Which biaxial strain in the (001) plane gives ZrTiO4 (Pmma) a minimum direct gap of 2.33 eV within 0.02 eV? Calculations with PBEsol in the unnamed plane-wave code answer this. Only -4.5, -3, -1.5 and 0 % can be used as settings for the runs.

Starting from 0 % gives 2.22 eV. Too low a value from the first run, made at the outermost setting, leaves one side to search. Running -3 % next yields 2.49 eV. A straight line through the last two results puts the target near -1.2 %. We run the nearest available setting, -1.5 %, and get 2.33 eV. This is within the tolerance, so the search ends after three runs.

The table gives every run in the order of execution.

```
strain (%)  minimum direct gap (eV)
0                              2.22
-3                             2.49
-1.5                           2.33
```